### The volume per atom of crystals that contain yttrium and the search for a target value

The search is among 17 crystals that contain yttrium. The target is a volume per atom of 28.53 Å³, within 0.40 Å³. Calculations are made singly, with PBEsol in VASP. For each candidate, the mean atomic mass is known in advance. The values are as follows.

```json
[
  {"candidate": "YIr2Si2", "structure": "P4/nmm", "mean atomic mass (u)": 105.90},
  {"candidate": "YSc2In2N5", "structure": "Imm2", "mean atomic mass (u)": 47.85},
  {"candidate": "Y4Al2Si4SnPb", "structure": "P-1", "mean atomic mass (u)": 70.65},
  {"candidate": "YHfCoNi", "structure": "Pmc2_1", "mean atomic mass (u)": 96.26},
  {"candidate": "YScAg2H8", "structure": "I-4", "mean atomic mass (u)": 29.81},
  {"candidate": "Y3Sc2BN6", "structure": "Cm", "mean atomic mass (u)": 37.62},
  {"candidate": "YPbBi2", "structure": "P4/mmm", "mean atomic mass (u)": 178.52},
  {"candidate": "YSc3AlInAs6", "structure": "Pmm2", "mean atomic mass (u)": 67.93},
  {"candidate": "LaYTaNbO8", "structure": "C2", "mean atomic mass (u)": 52.47},
  {"candidate": "Y2AlNi2", "structure": "Immm", "mean atomic mass (u)": 64.44},
  {"candidate": "GdYSi4", "structure": "I-4m2", "mean atomic mass (u)": 59.75},
  {"candidate": "YGaCu2O4", "structure": "Imm2", "mean atomic mass (u)": 43.71},
  {"candidate": "YSc3In2N6", "structure": "Pmm2", "mean atomic mass (u)": 44.79},
  {"candidate": "Y3AlO6", "structure": "R3", "mean atomic mass (u)": 38.97},
  {"candidate": "LaYCd4Co4As4", "structure": "Pm", "mean atomic mass (u)": 86.63},
  {"candidate": "LaYN2", "structure": "P4/mmm", "mean atomic mass (u)": 63.96},
  {"candidate": "YSc2In2N5", "structure": "C2/c", "mean atomic mass (u)": 47.85}
]
```

Earlier results for crystals that contain yttrium show that those with a higher mean atomic mass mostly have a larger volume per atom. This is used to guide the choice.

A first calculation is made for YIr2Si2. It gives 16.38 Å³. The value is too low. The next candidate, YPbBi2, has a higher mean atomic mass (178.52 u). For it, 28.67 Å³ is obtained. This crystal is accordingly the one looked for, and no further crystals are examined.